Target: an ionisation energy of 5.123 eV, within 0.070 eV, among 14 films with (11-20) faces. Method: HSE03 in VASP, one candidate per run. The structures used here had been relaxed beforehand with a different method, PBE. The following values of band gap come from earlier calculations on the candidates.

| candidate | crystal structure | film | band gap (eV) |
|---|---|---|---|
| BaCeO2F2(11-20) | R3m | 4.1 Å | 3.614 |
| Cd2SeS(11-20) | – | 8 Å, Se at the surface | 2.512 |
| Na2BrCl(11-20) | R-3m | 10.4 Å | 4.755 |
| In2PN(11-20) | P3m1 | 7.8 Å | 1.039 |
| RbAsF6(11-20) | R-3 | 3.9 Å | 7.451 |
| B2SbP(11-20) | P3m1 | 8.7 Å | 0.765 |
| GaInAs2(11-20) | P3m1 | 6.3 Å | 1.316 |
| GaInSb2(11-20) | P3m1 | 9.1 Å | 1.320 |
| Al2AsP(11-20) | R3m | 4.0 Å | 2.639 |
| CdHgTeSe(11-20) | – | 9 Å, Te at the surface | 1.719 |
| AlBSbAs(11-20) | R3m | 7.8 Å | 1.092 |
| Be3Se2S(11-20) | – | 11 Å, S at the surface | 3.833 |
| LiCuHBr(11-20) | R3m | 7.5 Å | 3.659 |
| AlInSbAs(11-20) | R3m | 4.4 Å | 1.969 |

For films with (11-20) faces, earlier results suggest that the band gap and the ionisation energy mostly rise together. Candidates with a larger band gap are therefore expected to have a higher ionisation energy. Starting with Al2AsP(11-20), the calculated ionisation energy is 6.210 eV. Because the last result exceeds the target, GaInAs2(11-20) is taken next for its smaller band gap of 1.316 eV. Its result is 5.526 eV. The value is too high. We move to a smaller band gap and take B2SbP(11-20) (0.765 eV), which gives 5.082 eV. That is within the tolerance, so this is the crystal the search was meant to find.